The pressure at which the band gap of H4C8N (P-1) reaches 1.296 eV, within 0.020 eV, is determined from calculations with LDA in CP2K. The structures used here were obtained from a previous relaxation with HSE06+D3. Runs are possible at 0, 1, 2, 3 and 4 GPa only, and no other settings were considered.

The search is started at 1 GPa, which yields 1.377 eV.

The result exceeds the target. The direction of change cannot be inferred from one run alone, so a second run is made at 0 GPa. It gives 1.491 eV.

A straight line through the last two results reaches the target at about 1.7 GPa. The nearest available setting, 2 GPa, gives 1.288 eV.

The result therefore agrees with the target of 1.296 eV within the tolerance, so no further runs were made. In total, three runs were required.